Which of 15 crystals that contain phosphorus has an effective hole mass of 1.567 mₑ, within 0.060 mₑ? To answer this, candidates are calculated one after another with LAK in VASP 6.6.1.

Earlier calculations give the following values of band gap for the candidates.

```
candidate      structure  band gap (eV)
GaInAsP            P-4m2          1.021
GaInP2             P-4m2          1.635
GaP          zinc blende          2.288
KSnP              P6_3mc          1.317
Li5PS4Cl2           Amm2          3.446
GaP             wurtzite          2.113
RbKSn8P6O24           R3          3.983
Al4As3P               Cm          2.355
CsSnP             P6_3mc          0.869
Al2InP3             P3m1          2.015
In3BAs2P2           Pmm2          0.468
Ga4As3P               Cm          1.302
Al5As2P3           I-4m2          2.200
In4SbP3            P-43m          0.575
Al4PN3             Pm-3m          1.356
```

For crystals that contain phosphorus, earlier results show that a larger band gap mostly goes with a larger effective hole mass, and the choice of candidates followed this trend. Al5As2P3 is calculated first, with a result of 0.375 mₑ. This is too low, so a crystal with a larger band gap is next: RbKSn8P6O24, whose band gap is 3.983 eV. It gives 2.089 mₑ. A linear estimate from the last two results points to a band gap of about 3.440 eV. The closest remaining candidate is Li5PS4Cl2, with 3.446 eV, which gives 1.599 mₑ. This is within the tolerance, and the search ended after three runs with this crystal.